Using MACE-MPA-0 in MACE 0.3.16, I compute the substitution energy of one candidate after another among 11 point defects in crystals that contain nitrogen until one is at 1.93 eV to within 0.40 eV. From earlier calculations I already have the change in volume per atom of each candidate:

| candidate | crystal structure | defect | change in volume (%) |
|---|---|---|---|
| Ti3InN4 | Pm-3m | O-doped, cell of 32 atoms | 0.863 |
| Zn4Si3GeN8 | P1 | C-doped, cell of 32 atoms | 0.635 |
| TaNb2CN2 | I4mm | P-doped, cell of 30 atoms | 2.457 |
| AlGa2N3 | P3m1 | S-doped, +4.5% biaxial strain in the (0001) plane, cell of 24 atoms | 2.521 |
| Sc3In2N5 | C2/m | Cd-doped, cell of 30 atoms | 0.634 |
| CaCN2 | R-3m | B-doped, cell of 32 atoms | 0.257 |
| Ti2CN | R-3m | O-doped, cell of 28 atoms | -0.150 |
| HfTi2CN2 | I4/mmm | Pb-doped, cell of 30 atoms | 4.024 |
| Al2GaIn2N5 | R3m | O-doped, cell of 30 atoms | 1.159 |
| Hf2SN2 | P6_3/mmc | O-doped, cell of 30 atoms | -0.201 |
| HfTiN2 | Cmmm | Pb-doped, cell of 24 atoms | 5.008 |

From what I have seen before for point defects in crystals that contain nitrogen, the change in volume per atom and the substitution energy tend to rise together. I pick candidates on that basis. First run: Pb-doped HfTi2CN2, with a substitution energy of 6.74 eV. Too high. I moved to O-doped Al2GaIn2N5, whose change in volume per atom is smaller (1.159 %), and got -2.31 eV. Linear estimate: change in volume per atom about 2.501 %. Nearest remaining: S-doped AlGa2N3, 2.521 %. Result: 0.91 eV. The search turns up nothing further. What I have so far, together with the rule behind the search, places the wanted change in volume per atom between 2.521 % and 4.024 %. I have no untried candidate in that range. My closest result remains 0.91 eV, for S-doped AlGa2N3.